My goal was a density of 7.233 g/cm³ for NbVN2 (Pmma), within 0.010 g/cm³, by adjusting the biaxial strain in the (010) plane. I did the calculations in VASP at the PBE level. Any run I do has to be at one of 0, +0.5, +1 and +1.5 %, as no other settings are possible.

I began with +1 %, which gave 7.209 g/cm³. The last result was too low, and since stretching a crystal usually lowers its density, 0 % was the sensible next setting. That run gave 7.313 g/cm³. With 0 % and +1 % on either side of the target, the next run was at +0.5 %. It gave 7.261 g/cm³. I ended without a setting that works. +0.5 % and +1 % are adjacent settings whose results bracket 7.233 g/cm³, yet both miss the tolerance. +1 % comes closest at 7.209 g/cm³, and interpolating linearly puts the target near +0.77 %.